Target: a mean nearest-neighbour distance of 2.04 Å, within 0.03 Å. The candidates are 10 crystals of space group Pmmm. Their mean nearest-neighbour distance is calculated one by one with PBE in VASP 6.6.1.

The mean atomic mass of every candidate is already known. It is listed below.

| candidate | mean atomic mass (u) |
|---|---|
| SrCoSO | 49 |
| W2SiGeTe8 | 124 |
| Li2InPb | 84 |
| MnFeCoNi | 57 |
| MgTa2Au | 146 |
| FeNi2Pt | 92 |
| Fe4Co2AgAu | 81 |
| SrFeSO | 48 |
| Pt2RhIrO8 | 68 |
| HfTiMo2O8 | 46 |

Among crystals of space group Pmmm, a higher mean atomic mass mostly goes with a larger mean nearest-neighbour distance. Earlier results show this. The choice of candidate follows from it.

The first candidate is MnFeCoNi. Its mean nearest-neighbour distance comes out at 2.48 Å. The result is above the target. So a crystal with a lower mean atomic mass comes next: HfTiMo2O8, at 46 u. It yields 2.03 Å. That is the crystal looked for. No further candidates are needed.